Which of 8 crystals of two elements has a longitudinal speed of sound of 5.120 km/s, within 0.100 km/s? The longitudinal speed of sound was calculated for one candidate at a time with SevenNet-0+D3(BJ) in SevenNet.

The following table gives the previously known mean atomic mass for every candidate.

```json
[
  {"candidate": "Sn3N4", "structure": "P6_3/m", "mean atomic mass (u)": 58.88},
  {"candidate": "GaN", "structure": "wurtzite", "mean atomic mass (u)": 41.87},
  {"candidate": "ZnO", "structure": "rock salt", "mean atomic mass (u)": 40.69},
  {"candidate": "ZnO", "structure": "wurtzite", "mean atomic mass (u)": 40.69},
  {"candidate": "InN", "structure": "wurtzite", "mean atomic mass (u)": 64.41},
  {"candidate": "TiO2", "structure": "I4_1/amd", "mean atomic mass (u)": 26.62},
  {"candidate": "ZnSe", "structure": "P6_3mc", "mean atomic mass (u)": 72.18},
  {"candidate": "HgTe", "structure": "zinc blende", "mean atomic mass (u)": 164.09}
]
```

For crystals of two elements, earlier results indicate that the longitudinal speed of sound is mostly lower where the mean atomic mass is higher. The choice of candidates follows this tendency.

1. The value obtained for TiO2, the starting candidate, is 8.035 km/s.
2. To lower the result, a candidate with a higher mean atomic mass is needed. InN, at 64.41 u, gives 5.174 km/s.

The result falls within the tolerance, so this crystal is the one that was looked for, and the search ends after two runs.